# Search among point defects in crystals that contain germanium for a crystal with a prescribed defect formation energy

Among 14 point defects in crystals that contain germanium, we searched for one with a defect formation energy of 1.6 eV, within 0.2 eV, calculating one candidate at a time with VASP at the PBEsol level. From earlier calculations, the maximum shift of a host atom is available for all candidates. These values are listed below.

```
candidate,crystal structure,defect,max. shift of a host atom (Å)
Si3Ge2Sn2C3,P3m1,"Li interstitial, cell of 31 atoms",0.126
Si5Ge6Sn,P3m1,"Ge vacancy (site 1 of 6), cell of 35 atoms",2.088
Zr3Ge3N8,R3,"Ge vacancy, cell of 27 atoms",0.962
MgGeN2,P3m1,"Ge-on-Mg antisite, +1.6% biaxial strain in the (0001) plane, cell of 36 atoms",0.168
Mg2Ge,antifluorite,"Li interstitial, cell of 25 atoms",0.081
Si13Ge,Cm,"Ge-on-Si antisite (site 1 of 13), cell of 42 atoms",0.038
SiGeO4,P-42_1m,"O vacancy (next to 2 Ge and 1 Si), cell of 23 atoms",0.612
CrGeTe3,–,"Cr vacancy, sheet, cell of 29 atoms",0.154
TiGeO4,Cmmm,"O vacancy (next to 1 Ge and 2 Ti), cell of 23 atoms",0.692
Pt2SiGe,Pmma,"Si-on-Ge antisite, cell of 32 atoms",0.063
SiGe3O8,C2/m,"Si-on-Ge antisite (site 2 of 2), cell of 36 atoms",0.086
Si4GeC,P3m1,"C vacancy, cell of 23 atoms",1.319
Si2GeSn,P-4m2,"Ge-on-Si antisite, cell of 32 atoms",0.039
Si5Ge2,R3m,"Si vacancy (site 6 of 10), cell of 41 atoms",0.681
```

For point defects in crystals that contain germanium, earlier results indicate that the defect formation energy is mostly higher where the maximum shift of a host atom is larger. We use this to guide the choice.

1. For the first candidate, the Ge vacancy in Zr3Ge3N8, the calculation gives 5.2 eV.
2. With the result above the target, we turned to the Ge-on-Si antisite in Si2GeSn, whose maximum shift of a host atom of 0.039 Å is smaller, and found -0.1 eV.
3. A linear estimate from the last two results places the target near a maximum shift of a host atom of 0.335 Å. The closest remaining candidate is the Ge-on-Mg antisite in MgGeN2, with 0.168 Å. It gives 1.6 eV.

This crystal is therefore the one that was looked for, and the search ends after three runs.